Worked exercise: finding the strain along [0001] under uniaxial stress that gives TaWMoP3 (P3m1) a chosen mean nearest-neighbour distance

The task is to find the strain along [0001] under uniaxial stress that brings the mean nearest-neighbour distance of TaWMoP3 (P3m1) to 2.473 Å, within 0.001 Å. Each run is a calculation with LDA in VASP 6.6.1. Runs are possible only at the settings 0, +1.5, +3 and +4.5 %.

Start with a run at 0 %. This gives 2.448 Å. Physics helps here: stretching a crystal usually moves its atoms apart. The current value is too low. So we move to +1.5 %. Its result is 2.456 Å. From the last two points, a straight line predicts the target at roughly +4.7 %. We choose +4.5 %, which is closest. The result is 2.473 Å. This is within the tolerance. The search ends here.